An electron affinity of 3.832 eV, within 0.050 eV, is the target of this search among 14 films that contain selenium. For each candidate, the electron affinity is obtained from a separate LDA calculation in GPAW 26.7.0. The geometries are those obtained from an earlier relaxation with PBE.

For each candidate, the band gap obtained in earlier calculations is shown below.

| candidate | crystal structure | film | band gap (eV) |
|---|---|---|---|
| GaCuSe2(110) | I-42d | 8.0 Å | 0.936 |
| MgZnSeS(11-20) | P3m1 | 4.0 Å | 2.945 |
| Ge3TeSeS(010) | Cm | 8.0 Å | 0.948 |
| Sr3Cd3Ge3Te8Se4(100) | – | 13 Å, Se at the surface | 0.667 |
| SnPb2SeS2(11-20) | P3m1 | 6.4 Å | 0.497 |
| Zn2Hg3Te4Se(010) | Cm | 6.7 Å | 0.958 |
| AlCuSe2(110) | I-42d | 10.0 Å | 1.220 |
| Pb5Se3S2(110) | C2/m | 8.2 Å | 0.975 |
| CdHgSeS(11-20) | – | 8 Å, Se at the surface | 0.939 |
| Bi2SeO2(101) | I4/mmm | 3.7 Å | 1.626 |
| Mg3TeSeS(11-20) | P3m1 | 8.6 Å | 2.142 |
| SiSe2(110) | I-42d | 10.6 Å | 1.876 |
| Si5Se2S8(110) | – | 10 Å, Se at the surface | 2.032 |
| Zr2SeO3(010) | – | 10 Å, Se at the surface | 1.703 |

Earlier results for films that contain selenium show that those with a larger band gap mostly have a smaller electron affinity. This is used to guide the choice of candidates. The search starts with SnPb2SeS2(11-20), which gives 4.209 eV. The last result exceeds the target. A candidate with a larger band gap is therefore calculated: Pb5Se3S2(110) (0.975 eV), which yields 3.787 eV. Since 3.787 eV, obtained for Pb5Se3S2(110), is within the accepted tolerance, Pb5Se3S2(110) is taken as the result of the search.